## TiS (NiAs type): finding the strain along [1-100] under uniaxial stress that gives a chosen volume per atom

We seek the strain along [1-100] under uniaxial stress at which the volume per atom of TiS (NiAs type) comes to 14.26 Å³, within 0.01 Å³. Each run is a calculation with PBEsol in CP2K 2026.2. The settings open to calculation are -3.6, -2.4, -1.2 and 0 %.

Starting at 0 %, we obtain 14.34 Å³. The current value is too high. Since stretching a crystal usually gives it more volume, the setting should move accordingly. The next run uses -2.4 %. Its value is 14.18 Å³.

The last two runs define a straight line. It meets the target at roughly -1.2 %, so the next run is at -1.2 %. The value is 14.26 Å³. The result falls within the tolerance around the target. The search is complete after three runs.

For reference, the next table records every run in this section. The rows follow the order in which the runs were made.

| strain (%) | volume per atom (Å³) |
|---|---|
| 0 | 14.34 |
| -2.4 | 14.18 |
| -1.2 | 14.26 |